## Search over biaxial strain in the (10-10) plane for a chosen effective hole mass of ZrCdO3 (R3c)

This search determined the biaxial strain in the (10-10) plane at which the effective hole mass of ZrCdO3 (R3c) equalled 2.261 mₑ within 0.006 mₑ, using AM05 in SIESTA 5.4.2. At no setting other than -0.5, 0, +0.5 and +1 % was a run possible.

The first run, at 0 %, gave 2.244 mₑ.

The result was too low, and by itself it could not show the direction to take. A run at -0.5 % followed and gave 2.259 mₑ. This was within the tolerance, and the search ended.